The target is a shear modulus of 102 GPa, within 4 GPa. The candidates are 15 crystals of space group R3m. Each is calculated in turn with MACE-MPA-0 in MACE.

Each candidate's mean nearest-neighbour distance was calculated before. The values are listed here.

\begin{tabular}{lr}
\hline
candidate & mean nearest-neighbour distance (Å) \\
\hline
NaAuBrCl & 2.647 \\
Ga3In2Sb5 & 2.731 \\
GeSnTeS & 2.800 \\
MgSnN2 & 2.069 \\
MnCrTe2 & 2.739 \\
NbSi4C5 & 1.926 \\
Be3HgTe2S2 & 2.336 \\
SrCaRh3O8 & 2.074 \\
LaInTeO & 2.671 \\
Zn4CdTeS4 & 2.404 \\
Al2Ga3As2N3 & 2.084 \\
DyTlTeSe & 3.083 \\
HfVWC2 & 2.139 \\
Al5SbAs4 & 2.489 \\
LuYBiP & 2.878 \\
\hline
\end{tabular}

Earlier results for crystals of space group R3m show a pattern. Those with a larger mean nearest-neighbour distance mostly have a lower shear modulus. This guides the choice.

The search begins with MgSnN2. It gives 57 GPa. The value falls short of the target. We pick a smaller mean nearest-neighbour distance. NbSi4C5 has 1.926 Å and yields 103 GPa. This matches the target of 102 GPa. The crystal sought is found after two runs.